## A search of crystals of four elements for a given density

Target: a density of 7.56 g/cm³, within 0.10 g/cm³, among 9 crystals of four elements. Method: LDA in SIESTA, one candidate per run. The mean atomic mass of each candidate is already known and is listed below.

<table>
<tr><th>candidate</th><th>mean atomic mass (u)</th></tr>
<tr><td>Cr2CuAgSe4 (Cm)</td><td>74</td></tr>
<tr><td>ReWSn2S8 (P3m1)</td><td>72</td></tr>
<tr><td>CoIrSb2O6 (P4mm)</td><td>59</td></tr>
<tr><td>SrCaTi2O6 (Amm2)</td><td>32</td></tr>
<tr><td>WMoSe2S2 (Cm)</td><td>84</td></tr>
<tr><td>Al2CuGeTe5 (P3m1)</td><td>92</td></tr>
<tr><td>Zr2TiVSi4 (Pmm2)</td><td>49</td></tr>
<tr><td>MgZnAl4S8 (F-43m)</td><td>32</td></tr>
<tr><td>Si3Ge2Sn2C3 (R3m)</td><td>50</td></tr>
</table>

In earlier results for crystals of four elements, those with a higher mean atomic mass mostly also had a higher density. This trend is used to decide which candidate to try next. We start with Zr2TiVSi4. Its density comes out as 5.25 g/cm³. The value is too low, so the search turns to a higher mean atomic mass: WMoSe2S2, at 84 u, gives 7.51 g/cm³. With this the search is complete. This crystal meets the target of 7.56 g/cm³ within the tolerance.